# Finding the thickness of a film with (11-20) faces that gives CoPdO2 (R-3m) a set density of states near the Fermi level

At which thickness of a film with (11-20) faces does the density of states near the Fermi level of CoPdO2 (R-3m) come to 0.629 states/eV per atom, within 0.020 states/eV per atom? We find out with LDA in VASP. PBEsol provides the relaxed structures. The calculations here start from them. The runs exist for 4.2, 5.6, 7 and 8.4 Å, and for no other settings.

At 8.4 Å the calculation gives 0.556 states/eV per atom. With the first run placed at the extreme end of the range and its result too low, the search could only move in one direction. 5.6 Å was therefore tried next, giving 0.760 states/eV per atom.

The results at 5.6 Å and 8.4 Å bracket the target. The next run, at 7 Å, lies between them and yields 0.631 states/eV per atom. The result is within the tolerance, so no further run is needed.